The question addressed here is which of 9 crystals that contain caesium has a Debye temperature of 179 K, within 3 K. The Debye temperature is calculated with PBE+D3(BJ) in CP2K 2026.2, one candidate at a time.

Earlier calculations provide the volume per atom for each candidate, as given in the following table.

\begin{tabular}{lrr}
\hline
candidate & structure & volume per atom (Å³) \\
\hline
CsPbBr3 & cubic perovskite & 41.7 \\
Cs5KTe2H2 & I4/mmm & 39.2 \\
CsRbGeF6 & F-43m & 19.6 \\
CsPbI3 & cubic perovskite & 50.9 \\
CsRbCl2 & P4/mmm & 33.4 \\
CsPbF3 & cubic perovskite & 23.5 \\
CsRbI2 & P4/mmm & 45.6 \\
CsBiO2 & R-3m & 20.5 \\
CsPbCl3 & cubic perovskite & 36.4 \\
\hline
\end{tabular}

The choice is guided by earlier results for crystals that contain caesium, in which those with a larger volume per atom mostly have a lower Debye temperature.

For CsPbF3, the first candidate, the calculated Debye temperature is 207 K. Since the value is too high, a candidate with a larger volume per atom follows, namely CsRbCl2 with 33.4 Å³. The calculation gives 178 K. Having reached the target after two runs, the search ends with this crystal.